# Screening crystals that contain nitrogen by minimum direct gap

Using VASP with PBEsol, candidates from 11 crystals that contain nitrogen are calculated one by one until the minimum direct gap matches 2.440 eV within 0.090 eV. Known in advance is the mean atomic mass of each candidate, as listed here:

```
candidate   structure  mean atomic mass (u)
Ba2Hf2N3F3      P-4m2                 73.07
InBN2          Pmn2_1                 38.41
AlGa4BN6         P3m1                 33.39
Al2Ga3BN6          Cm                 29.83
Ba2ZrHfN4        P4mm                 75.05
TaNb3N4            Cm                 64.46
Al4GaN5          R-3m                 24.77
Ca6SbPN2       P4/mmm                 42.12
YInN2           P-3m1                 57.94
CuCSN             R3m                 30.41
Cs2S3N2O3          Pm                 43.80
```

Among crystals that contain nitrogen, earlier results show that a higher mean atomic mass mostly goes with a smaller minimum direct gap. We use this to choose the next candidate.

We start with Al2Ga3BN6. Its minimum direct gap comes out as 2.966 eV. Too high. A higher mean atomic mass is needed, so InBN2 (38.41 u) is next, giving 1.106 eV. A straight line through the last two results puts the target at a mean atomic mass of about 32.26 u. Among the candidates left, AlGa4BN6 comes nearest (33.39 u), and it gives 2.430 eV. Since the result lies within the tolerance, the search is over and this crystal is the one sought.